# Matching a target elastic constant C44 within crystals with the fluorite structure

Which of these 12 crystals with the fluorite structure has an elastic constant C44 of 43.34 GPa, within 2.00 GPa? I calculate the elastic constant C44 one candidate at a time, with PET-OMat-S in UPET. Each candidate's mean nearest-neighbour distance, taken from earlier calculations, is shown below.

<table>
<tr><th>candidate</th><th>mean nearest-neighbour distance (Å)</th></tr>
<tr><td>CoGe2</td><td>2.45</td></tr>
<tr><td>NiGe2</td><td>2.48</td></tr>
<tr><td>TiO2</td><td>2.09</td></tr>
<tr><td>ZrS2</td><td>2.71</td></tr>
<tr><td>CrH2</td><td>1.79</td></tr>
<tr><td>NiCu2</td><td>2.37</td></tr>
<tr><td>CoCu2</td><td>2.38</td></tr>
<tr><td>RuGe2</td><td>2.57</td></tr>
<tr><td>NiAs2</td><td>2.55</td></tr>
<tr><td>ScH2</td><td>2.07</td></tr>
<tr><td>CuSn2</td><td>2.81</td></tr>
<tr><td>LuH2</td><td>2.17</td></tr>
</table>

Earlier results for crystals with the fluorite structure show that those with a larger mean nearest-neighbour distance mostly have a lower elastic constant C44. I use this to choose candidates.

I begin with LuH2 and get an elastic constant C44 of 80.74 GPa. Too high. Moving to a larger mean nearest-neighbour distance, the next choice is ZrS2 (2.71 Å), which yields 6.81 GPa. A linear estimate gives a mean nearest-neighbour distance of about 2.44 Å. Among the remaining candidates, CoGe2 is closest with 2.45 Å. It gives 44.48 GPa. This is the crystal I was looking for.